So, for Mg2Ge (antifluorite): which share of Ge replaced by Sn brings its maximum zone-centre vibration frequency to 276.1 cm⁻¹, to within 3.0 cm⁻¹? We'll work it out with PET-OMAD-S, using UPET. Keep in mind that the choices are 0, 25, 50, 75 and 100 %. We can't do a run at any other setting.

First try: 100 %, which gives 259.7 cm⁻¹.

Too low on the first try, and that was at the end of the range, so there is nothing further in that direction. We go to 75 %, which comes out at 274.6 cm⁻¹. So 75 % is the answer, with 274.6 cm⁻¹. That took two runs.